I looked for the pressure at which the mean nearest-neighbour distance of GeO2 (rutile) hits 1.8765 Å (tolerance 0.0009 Å), using PBEsol+D3(BJ) in GPAW. Runs are only available at 0, 3, 6, 9 and 12 GPa.

Starting at 0 GPa: 1.8854 Å. Pressure usually brings the atoms closer together. With the current value too high, that points to 6 GPa, and the run there gives 1.8760 Å. Close enough to 1.8765 Å, so that ends the search after two runs. Interpolated, the exact value 1.8765 Å falls at about 5.68 GPa.